Among 8 crystals that contain cobalt, the search is for one with a formation energy of -0.325 eV/atom within 0.020 eV/atom, using LDA calculations in the unnamed code, one candidate at a time. From earlier calculations, the mean nearest-neighbour distances of the candidates are as follows.

\begin{tabular}{lr}
\hline
candidate & mean nearest-neighbour distance (Å) \\
\hline
YTi2CoH6 (Amm2) & 1.7862 \\
CoPt7 (Fm-3m) & 2.7250 \\
CoPdSi (P-62m) & 2.3022 \\
MnAlCo2 (Heusler) & 2.4094 \\
CoNiPt4 (P4/mmm) & 2.5711 \\
Co3IrSi8 (Cmmm) & 2.2891 \\
Al2CoCu (Cmmm) & 2.4149 \\
InCo4Sn2Sb (I4/mmm) & 2.4929 \\
\hline
\end{tabular}

The choice draws on earlier results for crystals that contain cobalt: those with a larger mean nearest-neighbour distance mostly show a higher formation energy.

The search opens with CoPt7, which gives -0.013 eV/atom. The value lies above the target, so the search turns to a smaller mean nearest-neighbour distance and takes Al2CoCu, at 2.4149 Å. This gives -0.308 eV/atom. That value lies close enough to -0.325 eV/atom, and this crystal ends the search after two runs.